Using PBEsol in the unnamed code, we calculate the defect formation energy of 14 lead vacancies one at a time until one lies within 0.2 eV of 3.2 eV. Known values of the outward shift of the neighbours from earlier calculations are given for all candidates in the table below.

```
candidate	crystal structure	defect	mean outward shift of neighbours (Å)
Pb4TeS3	Amm2	Pb vacancy (site 1 of 3), cell of 31 atoms	0.00
ScNbPb2O6	Amm2	Pb vacancy, cell of 29 atoms	0.23
PbO2	Pbcn	Pb vacancy, cell of 23 atoms	0.09
Si3Ge6SnPb2	P31m	Pb vacancy, cell of 35 atoms	-0.66
PbCl2	Pnma	Pb vacancy, cell of 23 atoms	-0.11
Ca3La3Pb2	R-3m	Pb vacancy (site 2 of 2), cell of 31 atoms	0.07
TiSnPb2O6	P4mm	Pb vacancy, cell of 39 atoms	0.19
ScTaPb2O6	Amm2	Pb vacancy, cell of 29 atoms	0.24
GePb4C3	P-4m2	Pb vacancy (next to 4 C), cell of 31 atoms	0.08
GePbC2	P3m1	Pb vacancy (site 1 of 2), cell of 31 atoms	-0.04
SnPb6Se6S	R3m	Pb vacancy (site 3 of 6), cell of 41 atoms	0.05
SiPbTeC	–	Pb vacancy, sheet, cell of 35 atoms	0.32
PbTiO3	P4mm	Pb vacancy, +2% biaxial strain in the (001) plane, cell of 39 atoms	0.09
ZrTiPb2O6	Cm	Pb vacancy (site 1 of 2), cell of 29 atoms	0.33
```

Earlier results for lead vacancies show that those with a larger outward shift of the neighbours mostly have a higher defect formation energy. This guides the choice of the next candidate. The first candidate is the Pb vacancy in GePb4C3. Its defect formation energy comes out as 3.9 eV. The value is too high. The Pb vacancy in Pb4TeS3, with a smaller outward shift of the neighbours of 0.00 Å, comes next and gives 2.1 eV. Drawing a straight line through the last two results gives an outward shift of the neighbours of about 0.05 Å for the target. Next, then, is the Pb vacancy in SnPb6Se6S (0.05 Å), with 1.9 eV. Against expectation, the Pb vacancy in SnPb6Se6S moved the result away from the target. The outward shift of the neighbours alone does not decide, and the search continues. Since the value is below the target, the next choice is the Pb vacancy in Ca3La3Pb2, whose outward shift of the neighbours is larger at 0.07 Å. The result is 3.3 eV. The search ends with this crystal, which meets the target after four runs.